For PtSi (Pnma), which pressure brings the volume per atom to 15.14 Å³, give or take 0.05 Å³? We find out by running PBE in SIESTA. In this set of calculations, runs are possible at 0, 4, 8 and 12 GPa and nowhere in between.

A first run at 12 GPa comes out at 14.59 Å³. We are too low at the moment. Recall that pressure lowers the volume per atom. Following that, we try 4 GPa next, which gives 15.15 Å³. This is within the tolerance, and no further runs are needed.